**Screening crystals that contain antimony for a desired bulk modulus**

The aim is to identify which of 9 crystals that contain antimony has a bulk modulus of 55.53 GPa, to within 3.00 GPa. The bulk modulus is calculated with MACE-MPA-0 in MACE 0.3.16, one candidate at a time.

The following table lists the volume per atom of the candidates, taken from earlier calculations.

| candidate | structure | volume per atom (Å³) |
|---|---|---|
| Nb2Cd3Sb4 | P-43m | 30.1 |
| SnSbO4 | I-4m2 | 14.9 |
| PbSb2O6 | R-3m | 13.6 |
| K2TaSbO6 | Fm-3m | 13.0 |
| Al3SbAsP | P3m1 | 24.2 |
| YSc2Sb3 | Immm | 27.0 |
| Fe2SbAsS2 | Pc | 15.5 |
| In3SbAsP | Pm | 30.6 |
| Ga5SbAs4P2 | R3 | 23.8 |

As earlier results for crystals that contain antimony show, those with a larger volume per atom mostly have a lower bulk modulus, and this relationship informs the order in which candidates are examined. As the first candidate, PbSb2O6 is calculated, yielding a bulk modulus of 102.14 GPa. To lower the result, a candidate with a larger volume per atom is selected, namely Ga5SbAs4P2 (23.8 Å³). It yields 55.18 GPa. As this value is within the tolerance of the target, the search is concluded, and this crystal is the one sought.